### A screen of films with (100) faces for a chosen ionisation energy

Among 8 films with (100) faces, we looked for one with an ionisation energy of 6.530 eV, within 0.090 eV. The ionisation energy was calculated with rev-vdW-DF2 in CP2K 2026.2, candidate by candidate. The crystal structures had been relaxed with PBE before these calculations. The band gap of every candidate was already known from earlier calculations. Here they are.

| candidate | crystal structure | film | band gap (eV) |
|---|---|---|---|
| TlBiSeS(100) | C2/m | 22.6 Å | 0.6 |
| Al2In3Sb3As2(100) | Imm2 | 4.4 Å | 1.0 |
| YSc4N5(100) | C2/m | 18.8 Å | 0.3 |
| Al2O3(100) | C2/m | 5.8 Å | 4.2 |
| Si2Ge3Sn(100) | Pmn2_1 | 4.1 Å, H-capped | 1.9 |
| Al2InP3(100) | Cmc2_1 | 12.0 Å | 1.8 |
| Si2Ge2SnC(100) | Imm2 | 3.8 Å | 0.9 |
| Sr2ZrSnO6(100) | P4/mbm | 8.7 Å | 2.0 |

Among films with (100) faces, a larger band gap had mostly gone with a higher ionisation energy in earlier results. We used this to choose.

The search began with TlBiSeS(100), which gave 4.348 eV. This was too low. We picked Al2O3(100), with a larger band gap of 4.2 eV. The result was 7.125 eV. This was too high. We picked Sr2ZrSnO6(100), with a smaller band gap of 2.0 eV. The result was 6.164 eV. The search ended without a match. The results so far and the search rule put the wanted band gap between 2.0 eV and 4.2 eV. No untried candidate lay in that range. The closest result was that of Sr2ZrSnO6(100), at 6.164 eV.